# Determination of the biaxial strain in the (0001) plane that yields a prescribed volume per atom in NaAsF6 (R-3)

At which biaxial strain in the (0001) plane does the volume per atom of NaAsF6 (R-3) come to 14.227 Å³, within 0.030 Å³? This is determined below with PBE in SIESTA. The settings considered here are restricted to -3.6, -2.4, -1.2 and 0 %.

A first calculation at -2.4 % gives 13.801 Å³. It is known that stretching a crystal usually gives it more volume. With the current value too low, the calculation was therefore repeated at -1.2 %, which yielded 14.031 Å³. From a straight line through the two most recent results, the target is expected at about -0.2 %. The run is made at 0 %, the nearest available setting, and gives 14.231 Å³. The target is thus reached within the tolerance, and the search was completed after three runs.